The transverse speed of sound of crystals of three elements and the search for a target value

Among 13 crystals of three elements, which one has a transverse speed of sound of 1.84 km/s to within 0.09 km/s? We calculate the transverse speed of sound with PET-OMAD-S in UPET 0.3.1, taking one candidate at a time. Earlier calculations provide the mean nearest-neighbour distance of every candidate. These values are collected in the following table.

| candidate | structure | mean nearest-neighbour distance (Å) |
|---|---|---|
| CaCu2Pt3 | Cmmm | 2.624 |
| WMoO5 | Amm2 | 1.896 |
| Ba2AsCl | R-3m | 3.246 |
| TiTaN2 | P-6m2 | 2.168 |
| Zn3GaN | Pm-3m | 2.232 |
| CaRu2Ge2 | I4/mmm | 2.583 |
| LuAuSn | half-Heusler | 2.845 |
| HgAl2Se4 | spinel | 2.573 |
| Ta3NbP4 | C2 | 2.511 |
| HfTi3N4 | Pm-3m | 2.147 |
| Mg3Se2S | Imm2 | 2.491 |
| Y3PbC | Pm-3m | 2.630 |
| TaNbSb2 | P1 | 2.768 |

The search is guided by a trend seen in earlier results for crystals of three elements, namely that those with a larger mean nearest-neighbour distance mostly have a lower transverse speed of sound. For CaRu2Ge2, the first candidate, the calculation yields 2.65 km/s. The result lies above the target, and we therefore turn to a crystal with a larger mean nearest-neighbour distance: LuAuSn, whose mean nearest-neighbour distance is 2.845 Å. It gives 1.82 km/s. Since the result falls within the tolerance, the search ends with this crystal.